We searched 10 crystals of space group P4/mbm for a bulk modulus of 198.33 GPa within 6.00 GPa, running PBE in the unnamed code on one candidate at a time. The table below lists the mean nearest-neighbour distance of each candidate from earlier calculations.

| candidate | mean nearest-neighbour distance (Å) |
|---|---|
| MgHfO3 | 2.1146 |
| Ca3Mg2 | 3.3415 |
| ScAlO3 | 1.9290 |
| Ca3Ag2 | 3.1209 |
| Ca3In2 | 3.2707 |
| SrHfO3 | 2.2019 |
| LiY2Si2 | 2.7022 |
| HfPbO3 | 2.2156 |
| Rb2ClF | 2.9254 |
| LiRh2Si2 | 2.5063 |

We relied on a trend seen earlier for crystals of space group P4/mbm, where those with a larger mean nearest-neighbour distance mostly had a lower bulk modulus.

The first candidate was Ca3Ag2, with a bulk modulus of 32.34 GPa.

The result was below the target, so ScAlO3 came next, at a smaller mean nearest-neighbour distance of 1.9290 Å. It gave 198.40 GPa.

This was the crystal being looked for, and the search ended there.